Our target is a Debye temperature of 473 K, within 10 K, among 9 crystals of space group R-3m. The Debye temperature is calculated one crystal at a time with PET-OMat-S in UPET.

For reference, these are the volumes per atom of the candidates from earlier calculations.

\begin{tabular}{lr}
\hline
candidate & volume per atom (Å³) \\
\hline
K2PbBi3 & 36.914 \\
NaInS2 & 21.611 \\
Li4Cr3NiO8 & 9.052 \\
Zr3Hf3N8 & 13.485 \\
CeY & 30.943 \\
KN3 & 21.290 \\
TaVGe2 & 17.034 \\
Hf3V2CN4 & 10.676 \\
PtSnO2 & 15.133 \\
\hline
\end{tabular}

Earlier results give a guide for crystals of space group R-3m: when the volume per atom is larger, the Debye temperature is mostly lower.

The first candidate, Li4Cr3NiO8, comes out at 587 K. That is too high, so next we take a crystal with a larger volume per atom: PtSnO2, whose volume per atom is 15.133 Å³. It gives 200 K. By a linear estimate, the target should sit at a volume per atom near 10.843 Å³. So we try Hf3V2CN4, whose volume per atom of 10.676 Å³ is closest, and obtain 531 K. A straight line through the last two results puts the target at a volume per atom of about 11.457 Å³. Of those left, Zr3Hf3N8 comes nearest (13.485 Å³), and it gives 420 K. Let's close this search. Our rule and the runs so far tell us the right crystal should sit between 10.676 Å³ and 13.485 Å³ in volume per atom. There is no remaining candidate in that interval. Of everything we computed, Zr3Hf3N8 came closest, with 420 K.